Calculations with PBEsol in SIESTA are used to find the pressure at which the effective hole mass of SnO2 (rutile) equals 1.421 mₑ within 0.006 mₑ. The choice is limited to 0, 5, 10 and 15 GPa, since calculations are possible at these settings and at no others.

A first run at 5 GPa yields 1.403 mₑ. Too low, but the direction is not yet clear from a single run. A second run at 15 GPa gives 1.343 mₑ.

By a straight line through the last two runs, the target lies at about 2.0 GPa. Taking the nearest setting, 0 GPa, the result is 1.431 mₑ. No available setting meets the tolerance. The target of 1.421 mₑ falls between the results of the adjacent settings 0 GPa and 5 GPa, with 0 GPa the closer at 1.431 mₑ. By linear interpolation the target would be reached at about 1.8 GPa.